At which biaxial strain in the (001) plane does the in-plane stress of Ba2TiSnO6 (Pmm2) come to 5.01 GPa, within 0.60 GPa? This is determined from PBE calculations carried out in SIESTA. The available runs are restricted to -2, -1, +1 and +2 %, and no intermediate settings can be computed.

Starting at +1 %, the calculation returns 2.70 GPa. The current value is too low. It is known that more stretching needs more tensile stress. The search therefore moves to +2 %, which yields 5.11 GPa. This run satisfies the target of 5.01 GPa: +2 % gives 5.11 GPa. The search required two runs. Interpolation between the runs places the setting for exactly 5.01 GPa at about +1.96 %.